**Screening crystals of two elements by cohesive energy**

We search 11 crystals of two elements for a cohesive energy of 4.077 eV/atom, within 0.100 eV/atom, using PBEsol calculations in VASP, one candidate after another. Structures were not relaxed with the method used here but earlier, with r2SCAN.

Below, the known mean atomic mass of each candidate is listed:

\begin{tabular}{lrr}
\hline
candidate & structure & mean atomic mass (u) \\
\hline
SnSe2 & I-42d & 92 \\
CaTe & NiAs type & 84 \\
MgSe & NiAs type & 52 \\
MgS & NiAs type & 28 \\
AlP & wurtzite & 29 \\
BaO & NiAs type & 77 \\
Al2O3 & R-3c & 20 \\
AlN & zinc blende & 20 \\
AlN & R3m & 20 \\
SrC2 & C2/m & 37 \\
MgTe & NiAs type & 76 \\
\hline
\end{tabular}

Earlier results for crystals of two elements show that those with a higher mean atomic mass mostly have a lower cohesive energy, and this guides the choice.

We start with SnSe2. Its cohesive energy comes out as 3.446 eV/atom. The result is too low, so the search moves to a lower mean atomic mass. For BaO, with 77 u, the value is 5.340 eV/atom. Taking a straight line through the last two points, the target falls at a mean atomic mass of about 87 u. Nearest among the rest is CaTe at 84 u, giving 4.087 eV/atom. Since the result lies within the tolerance, the search is over and this crystal is the one sought.